The question considered here is which of 13 crystals that contain tin reaches a minimum direct gap of 2.73 eV to within 0.10 eV. Calculations in GPAW with rSCAN address it, candidate by candidate. Prior to these calculations, the crystal structures were relaxed with r2SCAN. The mean atomic mass of each candidate is already known and is listed in the following table.

```
candidate  structure  mean atomic mass (u)
CdSnSeS          R3m                 85.54
ZrHfSn2O6       P4mm                 60.31
KSnSb         P6_3mc                 93.19
SnPbSeS          R3m                109.24
WSnO5             Pm                 54.65
Ge3Sn3N8         P-6                 49.01
SnPbO3          P4mm                 74.78
SnPb3Te4      P4/mmm                156.34
Sr2ZrSnO6      Fm-3m                 48.12
Li2SnN2        P-3m1                 32.12
Sr2SnPbO6      Fm-3m                 59.71
Si4GeSn         P3m1                 50.61
Si3SnC2         P321                 37.83
```

For crystals that contain tin, previous results suggest that the mean atomic mass and the minimum direct gap tend to move in opposite directions: those with a higher mean atomic mass mostly have a smaller minimum direct gap. This serves as a guide in the present search.

For CdSnSeS, the first crystal considered, the minimum direct gap comes out as 0.78 eV. The result is below the target, which points to a crystal with a lower mean atomic mass. For Si3SnC2, with a mean atomic mass of 37.83 u, the value obtained is 1.60 eV. Since the result falls short of the target, the next candidate is chosen with a lower mean atomic mass. This is Li2SnN2, with a mean atomic mass of 32.12 u, and its calculation yields 2.75 eV. As this value is within the tolerance of the target, the search is concluded, and this crystal is the one sought.